The task is to find the pressure at which the lattice parameter a of Zn2Al3InO8 (R-3m) reaches 5.721 Å, within 0.006 Å. We answer this with PBEsol calculations in GPAW. You can pick from 0, 4, 8 and 12 GPa, and no other settings are possible for the runs.

Our starting point is 4 GPa, with a result of 5.762 Å. It helps to remember that pressure usually shortens the lattice parameters. Our value is too high, so 12 GPa is the next setting on the right side, and it gives 5.683 Å. Drawing a straight line through the last two results, the target lies near 8.2 GPa. The nearest available setting, 8 GPa, gives 5.721 Å. The result lies within the tolerance, which completes the search.

The table below lists every run described above, in the order in which it was made.

| pressure (GPa) | a (Å) |
|---|---|
| 4 | 5.762 |
| 12 | 5.683 |
| 8 | 5.721 |